For Si3GeSnC3 (P3m1), the pressure that gives a change in volume per atom of -1.81 % within 0.30 % is determined with PBEsol, using GPAW 26.7.0. No settings other than 3, 6, 9 and 12 GPa can be used for runs.

The first run, at 6 GPa, gives -3.82 %. A second run at 3 GPa is needed, because the first value is too low and one run gives no direction. It yields -2.01 %. This lies within the tolerance of the target, and the search is stopped here.